Which of 10 crystals of space group C2/m has a maximum zone-centre phonon frequency without LO shift of 427.4 cm⁻¹, within 20.0 cm⁻¹? The maximum zone-centre phonon frequency without LO shift is calculated with MACE-MPA-0 in MACE 0.3.16, one candidate at a time. Earlier calculations give the volume per atom for every candidate. The values are as follows.

| candidate | volume per atom (Å³) |
|---|---|
| Hf2VWO8 | 12.3 |
| Co6Ir | 11.6 |
| CrW3Mo2N6 | 9.8 |
| NaScMn4As4 | 16.5 |
| CaHfPd4P4 | 16.3 |
| Mg6ZnCdSe8 | 21.1 |
| Ta2Cr2CN3 | 9.5 |
| ScAl6GaN8 | 9.1 |
| Ta2NbMoC4 | 11.1 |
| Al2CuB6 | 8.3 |

The choice is guided by earlier results for crystals of space group C2/m. In these, a larger volume per atom mostly accompanies a lower maximum zone-centre phonon frequency without LO shift. The first candidate is Ta2NbMoC4. Its maximum zone-centre phonon frequency without LO shift comes out as 649.9 cm⁻¹. The result exceeds the target. The next candidate should have a larger volume per atom, and CaHfPd4P4, at 16.3 Å³, is chosen. It yields 420.7 cm⁻¹. The target was 427.4 cm⁻¹. This crystal meets it within the tolerance, so the search stops here.